Which of the films with (110) faces that contain selenium has the wanted surface energy

Which of these 11 films with (110) faces that contain selenium reaches a surface energy of 0.114 J/m², to within 0.020 J/m²? Candidates were calculated one by one, PET-MAD-S 1.6 in UPET 0.3.1.

Earlier calculations give the following mean nearest-neighbour distances for the candidates:

```
candidate,crystal structure,film,mean nearest-neighbour distance (Å)
ZrSnSe4(110),Imma,8.2 Å,2.581
BeSe(110),zinc blende,5.4 Å,2.173
SnPb4Se5(110),I4/mmm,6.1 Å,2.767
HfTiSe4(110),I4_1/amd,9.3 Å,2.454
Cd2TeSe(110),Pmn2_1,8.0 Å,2.602
GaAgSe2(110),I-42d,8.6 Å,2.427
CsYHgSe3(110),Cmcm,8.1 Å,2.802
MgSe(110),rock salt,5.8 Å,2.680
Pb4TeSe2S(110),P4mm,12.3 Å,2.826
Sn4PbSe5(110),I4/mmm,12.0 Å,2.743
Hg2TeSe(110),Pmc2_1,7.8 Å,2.662
```

In films with (110) faces that contain selenium, the mean nearest-neighbour distance and surface energy have mostly moved in opposite directions in earlier results: a larger mean nearest-neighbour distance, a lower surface energy. That is used to pick the next candidate.

The first run, for BeSe(110), gives 0.585 J/m².

Too high. Moving to a larger mean nearest-neighbour distance, I ran ZrSnSe4(110) (mean nearest-neighbour distance 2.581 Å) and got 0.380 J/m².

Above target, so the next candidate has a larger mean nearest-neighbour distance: SnPb4Se5(110) at 2.767 Å. It gives 0.149 J/m².

A straight line through the last two results puts the target at a mean nearest-neighbour distance of about 2.795 Å. The closest remaining candidate is CsYHgSe3(110) (2.802 Å), which gives 0.328 J/m².

Contrary to the rule of thumb, CsYHgSe3(110) lands further from the target, so more than mean nearest-neighbour distance matters. Since the value is too high, a larger mean nearest-neighbour distance is needed. Pb4TeSe2S(110), with 2.826 Å, gives 0.133 J/m².

Pb4TeSe2S(110) meets the target with 0.133 J/m², after five runs.